## The share of P replaced by Sb at which AlIn3P4 (Pmm2) reaches a target mean nearest-neighbour distance

The mean nearest-neighbour distance of AlIn3P4 (Pmm2) is calculated at several values of share of P replaced by Sb with MACE-MPA-0 in MACE, until it reaches 2.4837 Å to within 0.0100 Å. Calculations are available only at 0, 25, 50, 75 and 100 %.

A first run at 25 % yields 2.5219 Å. This is too high, and a single run does not show which way to move, so a second run is made at 50 %. It gives 2.5776 Å. On a linear estimate from the two latest runs, the target lies near 8 %. The nearest setting is 0 %, giving 2.4862 Å. This lies within the tolerance, so the search ends here.